Question: at what biaxial strain in the (001) plane does the density of GaN (zinc blende) reach 5.908 g/cm³, within 0.007 g/cm³? I answered this with Stillinger-Weber calculations in LAMMPS. There are no runs outside 0, +0.8, +1.6 and +2.4 %, so intermediate settings cannot be checked.

I began at 0 % and got 6.054 g/cm³. Current result: too high. Stretching a crystal usually lowers its density, so the correction points one way, and +1.6 % is the next run. It gives 5.954 g/cm³. A straight-line estimate through the last two runs gives about +2.34 %. Running the nearest setting, +2.4 %, yields 5.907 g/cm³. The target was 5.908 g/cm³, and this result is within the tolerance, which ends the search.

Below is the complete record of runs, in chronological order.

```json
[
  {"strain (%)": 0, "density (g/cm³)": 6.054},
  {"strain (%)": 1.6, "density (g/cm³)": 5.954},
  {"strain (%)": 2.4, "density (g/cm³)": 5.907}
]
```